# Screening films with (11-20) faces that contain tellurium for a given ionisation energy

Which of 10 films with (11-20) faces that contain tellurium has an ionisation energy of 5.07 eV, within 0.04 eV? The ionisation energy is calculated with PBEsol in Quantum ESPRESSO 7.5, one candidate at a time.

Earlier calculations give the band gap of each candidate. The table lists these values.

| candidate | crystal structure | film | band gap (eV) |
|---|---|---|---|
| Mg3Te2S(11-20) | P3m1 | 8.7 Å | 2.41 |
| ZnHg4Te5(11-20) | R3m | 4.5 Å | 1.44 |
| MgZnCd3Te5(11-20) | R3m | 9.0 Å | 1.66 |
| HgTe(11-20) | wurtzite | 4.6 Å | 1.63 |
| MgHgTeSe(11-20) | R3m | 8.9 Å | 1.25 |
| SnPb4Te5(11-20) | R-3m | 4.5 Å | 0.94 |
| InAuTe2(11-20) | P3m1 | 6.8 Å | 0.61 |
| LiScTe2(11-20) | R3m | 9.2 Å | 0.80 |
| CdHg4Te5(11-20) | R3m | 9.2 Å | 0.72 |
| Cd5TeS4(11-20) | R3m | 8.4 Å | 1.39 |

The choice follows a trend seen in earlier results for films with (11-20) faces that contain tellurium. Those with a larger band gap mostly have a higher ionisation energy. The search begins with HgTe(11-20), which gives an ionisation energy of 5.17 eV. Too high. The next candidate should have a smaller band gap. ZnHg4Te5(11-20), at 1.44 eV, gives 5.08 eV. The crystal matches the target within the tolerance. The search ends.